Using MACE-MPA-0 in MACE, we searched for the thickness of a film with (11-20) faces that brings the mean nearest-neighbour distance of TiNbN2 (P-6m2) to 2.078 Å, with a tolerance of 0.003 Å. Our runs are restricted to 4.4, 5.9, 7.3 and 8.8 Å, which means any answer must come from among these points.

At 5.9 Å, the first calculation returned 2.045 Å.

That was lower than wanted, but one run could not show which way to go, so we probed at 8.8 Å as well and found 2.087 Å.

The target therefore lies between the results at 5.9 Å and 8.8 Å, so we ran next at 7.3 Å, which lies between them, and obtained 2.079 Å.

Since this is within the tolerance, the search was complete.